### The biaxial strain in the (001) plane at which MnFe2Ni3 (P4/mmm) reaches the wanted maximum atomic spin moment

I looked for the biaxial strain in the (001) plane at which MnFe2Ni3 (P4/mmm) has a maximum atomic spin moment of 2.62 μB, within 0.01 μB. The runs used PBE in VASP 6.6.1. The calculations can only be done at -1, -0.5, 0, +0.5 and +1 %, so those are the values to pick from.

The first run, at 0 %, gave 2.66 μB. That is too high. One run doesn't tell which way to go, so I ran a second one at -0.5 %. It gave 2.64 μB. A straight line through the two latest results hits the target near -1.00 %. The nearest setting is -1 %, and there the result was 2.62 μB. This lies within the tolerance of the target. The search took three runs.